The strain along [0001] under uniaxial stress is varied until the uniaxial stress of Ga2CS (R3m) comes to 1.3 GPa, within 0.3 GPa. The runs use MS2 in GPAW. A run can be set up at -2, -1, +1 and +2 %, but not at any other setting.

The first setting is -1 %, and it gives -1.5 GPa. So far the result is too low. It is known that more stretching needs more tensile stress. This points to +1 % as the next setting, which gives 1.2 GPa. With 1.2 GPa at +1 %, the target of 1.3 GPa is met. In total, two runs were made.